Which of 11 crystals that contain barium has a formation energy of −2.2943 eV/atom, within 0.0800 eV/atom, is determined by calculating the formation energy of one candidate at a time with PBE in GPAW 26.7.0.

Values of mean nearest-neighbour distance for the candidates, as obtained in earlier calculations, are collected below.

```
candidate   structure  mean nearest-neighbour distance (Å)
BaSrHf2O6        Cmmm                                2.237
BaSrAl8          Cmmm                                2.838
BaPd2AsP         P4mm                                2.665
Ba4Se3O         Pm-3m                                3.247
Ba2ZrHfTe6      P-3m1                                3.090
Ba2ZnMoO6       Fm-3m                                2.152
BaSnO2F2          R3m                                2.225
Ba8Bi2AsP        Amm2                                3.444
BaSb2            C2/m                                3.232
BaCdPbO4         I4mm                                2.183
BaSrMgWO6       F-43m                                2.141
```

Earlier results for crystals that contain barium show that those with a larger mean nearest-neighbour distance mostly have a higher formation energy. This guides the choice of candidates. BaPd2AsP is calculated first. Its formation energy is −0.7795 eV/atom. This is above the target, so a crystal with a smaller mean nearest-neighbour distance is taken next: Ba2ZnMoO6, with a mean nearest-neighbour distance of 2.152 Å. It gives −2.3113 eV/atom. This lies within the tolerance, which identifies this crystal as the one sought.